We search 10 crystals of space group P31m for a band gap of 0.98 eV, within 0.08 eV, calculating one candidate at a time with WC in SIESTA.

The candidates and their volumes per atom, as found in earlier calculations, are these:

| candidate | volume per atom (Å³) |
|---|---|
| In6SbAs2P3 | 28.12 |
| MgZn2Si3N6 | 10.64 |
| LiAl3Ag2Te6 | 26.73 |
| ZnCd5Te6 | 32.69 |
| AlIn5N6 | 14.78 |
| Al5GaN6 | 10.72 |
| ScIn5N6 | 15.57 |
| Al2Ga3InN6 | 11.78 |
| Zn6Te3Se2S | 24.54 |
| AlGa3In2N6 | 12.66 |

For crystals of space group P31m, previous calculations show a trend: as the volume per atom rises, the band gap mostly falls. A larger volume per atom therefore suggests a smaller band gap.

The calculation for AlIn5N6, the first candidate, gives 0.29 eV. Too low. The next candidate should have a smaller volume per atom, so we take MgZn2Si3N6 (10.64 Å³). Its result is 0.99 eV. The search stops here, since this crystal meets the requirement. It took two runs.